Task: among 11 crystals that contain aluminium, locate one whose minimum direct gap lies within 0.200 eV of 5.875 eV. Each candidate gets its own SCAN calculation in VASP. Before these calculations, another method, r2SCAN, relaxes the crystal structures.

For guidance we list the known mean atomic mass of each candidate:

| candidate | mean atomic mass (u) |
|---|---|
| Al6AsP5 (Cm) | 32.64 |
| AlBP2 (P3m1) | 24.93 |
| AlIn4As3P2 (R3m) | 77.30 |
| AlGa3TlP5 (R3m) | 59.54 |
| SrHfAl2O6 (P4/mmm) | 41.61 |
| Al2O3 (Pna2_1) | 20.39 |
| Al2SiO5 (C2/c) | 20.26 |
| ScAlO3 (R3c) | 23.99 |
| MgZnAl4O8 (Cm) | 23.26 |
| KHf2AlO6 (P4/mmm) | 51.91 |
| AlIn2AsP2 (Cm) | 65.58 |

For crystals that contain aluminium, earlier results link a higher mean atomic mass to a smaller minimum direct gap in most cases. That guides which candidate comes next.

1. Starting candidate KHf2AlO6. Result: 0.940 eV.
2. Too low. We pick Al2SiO5 with a lower mean atomic mass of 20.26 u and obtain 6.844 eV.
3. Linear estimate: a mean atomic mass of about 25.45 u. Nearest remaining candidate: AlBP2 (24.93 u). Result: 1.283 eV.
4. We fit a straight line to the last two results and find a mean atomic mass of about 21.07 u. Among the rest, Al2O3 (20.39 u) is nearest. It gives 5.953 eV.

That matches 5.875 eV, and the search ends with this crystal after four runs.